Calculations with SevenNet-0, performed in SevenNet, are used to locate the pressure at which Si2Ge (Cm) has a volume per atom of 20.988 Å³, within 0.070 Å³. Within this study, a crystal can be computed at 0, 2, 4 and 6 GPa only.

At 0 GPa, the starting point, the calculation returns 21.521 Å³. It is well established that pressure lowers the volume per atom. As the current result was too high, the setting 2 GPa was the sensible next choice, and it returned 21.011 Å³. The value is acceptably close to 20.988 Å³, and no further runs are required.